The aim of this search is the thickness of a film with (101) faces that brings the density of states near the Fermi level of Zr2Si (I4/mcm) to 1.046 states/eV per atom within 0.010 states/eV per atom. All runs use AM05 in SIESTA. Before these calculations, the structures had been relaxed with PBEsol. Runs are possible only at 4.1, 6.2, 8.2 and 10.3 Å, so the answer has to come from these settings.

At 8.2 Å I get 0.854 states/eV per atom. This is too low. One run does not tell me which direction to go, so I made a second run at 10.3 Å, which gives 0.763 states/eV per atom.

The last step went the wrong way, so I went to 6.2 Å on the other side. It gives 1.020 states/eV per atom. The result is still short of the target, so I went further, to 4.1 Å. The result there is 1.044 states/eV per atom. This meets the target within the tolerance, so I concluded the search after four runs.

The table below lists all the runs I have described so far, in the order I made them.

```
thickness (Å),DOS within 0.2 eV of the Fermi level (states/eV per atom)
8.2,0.854
10.3,0.763
6.2,1.020
4.1,1.044
```